### Finding the pressure that gives MnGaNi2 (I4/mmm) the maximum atomic spin moment we want

The question here is at which pressure the maximum atomic spin moment of MnGaNi2 (I4/mmm) reaches 2.979 μB, within 0.006 μB. We'll answer it with PBEsol calculations in GPAW. The runs are limited to 0, 5, 10 and 15 GPa, with nothing in between.

First try: 0 GPa, which gives 3.100 μB.
Too high on the first try, and that was at the end of the range, so there is nothing further in that direction. We go to 5 GPa, which comes out at 3.054 μB.
From a straight line through the last two runs, the target should be around 13.2 GPa. We run at 15 GPa, the nearest available setting, and get 2.976 μB.
That lands inside the tolerance around the target of 2.979 μB, so we stop.